## Choosing the biaxial strain in the (0001) plane at which RhTe2 (CdI2 type) attains a required in-plane stress

For RhTe2 (CdI2 type), which biaxial strain in the (0001) plane gives an in-plane stress of −3.251 GPa, within 0.300 GPa? We answer this with calculations in VASP, using PBE+rVV10L. Only the settings -2.4, -1.2, +1.2 and +2.4 % are available for calculation.

The first run, at +1.2 %, gives 1.429 GPa. The value so far is too high. Since more stretching needs more tensile stress, the next setting to try is −1.2 %, which gives −1.581 GPa. Drawing a straight line through the last two results, we expect the target at about −2.5 %. The nearest setting we can use is −2.4 %. It gives −3.278 GPa. This is within the tolerance of the target, and the search is complete.